The density of SnO2 (rutile) is to be brought to 6.31 g/cm³, within 0.03 g/cm³, by varying the share of Sn replaced by Ge. Each run is a SevenNet-l3i5 calculation in SevenNet 0.13.0. Runs are possible only at the following settings: 0, 25, 50, 75 and 100 %.

The search starts at 0 %, which gives 6.62 g/cm³. An extreme setting was tried first, and its value is too high. The search therefore moves to the remaining side, starting with 50 %, which yields 6.30 g/cm³. That is within the tolerance. The search stops here, after two runs. Exactly 6.31 g/cm³ would lie at about 48.4 %, by interpolation between runs.